At which pressure does the volume per atom of Ca2FeMoSi2 (P-4m2) reach 18.3 Å³, within 0.1 Å³? Calculations with SevenNet-0 in SevenNet answer this. The available settings are limited to 0, 1.5, 3 and 6 GPa.

The first run, at 1.5 GPa, gives 19.4 Å³.

So far the value is too high. It is known that pressure lowers the volume per atom. This points to 6 GPa as the next setting. The result is 18.2 Å³.

This matches the target of 18.3 Å³ within the tolerance. The search stops here.

The runs, interpolated, place exactly 18.3 Å³ near 5.62 GPa.